Finding the right number of layers for a target band gap of GaTe (R3m)

We want to find the number of layers at which GaTe (R3m) has a band gap of 1.43 eV, to within 0.05 eV. The calculations use LDA in VASP. Before these calculations, the crystal structures were relaxed with a different method, PBE+D3(BJ). In this set of calculations, runs are possible at 1, 2, 3 and 4 layers and nowhere in between.

We start at 2 layers and get 0.77 eV.

The value is too low, and one run alone does not show the direction, so we add a run at 1 layer. Result: 1.43 eV.

That meets the target, so we stop after two runs.